Screening crystals of space group P6_3/mmc by refractive index

We searched 11 crystals of space group P6_3/mmc for one with a refractive index of 1.71, within 0.04, computing the refractive index of each candidate in turn with r2SCAN+D3(BJ)-ATM in the unnamed plane-wave code.

From earlier calculations, the candidates have the following values of minimum direct gap.

```
candidate  minimum direct gap (eV)
LaAgO2                       3.414
LiO                          2.864
AlCuO2                       2.817
ScAuO2                       2.335
MoS2                         1.740
YCuO2                        3.019
AlCuS2                       1.949
RbScO2                       1.779
LiNbO2                       1.852
AlCuSe2                      1.528
CuScO2                       2.574
```

In earlier results for crystals of space group P6_3/mmc, the refractive index was mostly lower where the minimum direct gap was larger. The search uses this as a guide. We started with AlCuSe2, which gives 2.63. The result exceeds the target, so the next choice was LiO, with its larger minimum direct gap of 2.864 eV. It gives 1.70. The result falls within the tolerance, so this is the crystal the search was looking for.